This entry searches 13 crystals of three elements for a minimum direct gap of 3.399 eV within 0.100 eV. Each candidate is calculated in turn with RPBE+D3 in VASP 6.6.1.

Earlier calculations give the mean nearest-neighbour distance of each candidate, listed below.

| candidate | mean nearest-neighbour distance (Å) |
|---|---|
| In2SeS (Pmn2_1) | 2.605 |
| AlBP2 (P-4m2) | 2.120 |
| GaAlAs2 (R3m) | 2.470 |
| KBH4 (F-43m) | 1.505 |
| Mg3ZnO4 (P4/mmm) | 2.122 |
| BiIO (P4/nmm) | 2.727 |
| Al4SbAs3 (P3m1) | 2.498 |
| Cd3HgS4 (P-43m) | 2.555 |
| CaLiBi (P4/nmm) | 3.028 |
| InB3N4 (P-43m) | 1.716 |
| Ga3AlAs4 (Amm2) | 2.472 |
| AlInP2 (Pmn2_1) | 2.414 |
| AlInAs2 (Pmn2_1) | 2.510 |

Earlier results for crystals of three elements show that those with a larger mean nearest-neighbour distance mostly have a smaller minimum direct gap. This trend guides the choice of candidates, and it applies only to crystals of three elements. Al4SbAs3 comes first and gives 0.665 eV. Too low: the search moves to a smaller mean nearest-neighbour distance, choosing AlBP2 (2.120 Å). The result is 0.835 eV. Below target, so a smaller mean nearest-neighbour distance is needed. KBH4, at 1.505 Å, gives 6.577 eV. Linear estimate: a mean nearest-neighbour distance of about 1.845 Å. The nearest remaining candidate, InB3N4 (1.716 Å), gives 3.437 eV. The search stops here, since this crystal meets the target. Total: four runs.